# Biaxial strain in the (010) plane as a control on the volume per atom of ZnCd2C3N6 (C2/m)

The question here concerns ZnCd2C3N6 (C2/m): for what biaxial strain in the (010) plane is its volume per atom equal to 12.96 Å³, within 0.02 Å³? I address it with optB88-vdW, as implemented in CP2K. Calculations are available only at the following settings: -1, 0, +1 and +2 %.

The first run, at 0 %, gives 12.69 Å³. The value so far is too low. Since stretching a crystal usually gives it more volume, I move to +1 %, which gives 12.82 Å³. The straight line through the previous two results meets the target near +2.1 %. I chose +2 % as the closest setting and obtained 12.95 Å³. This meets the target of 12.96 Å³ within the tolerance, which concludes the search.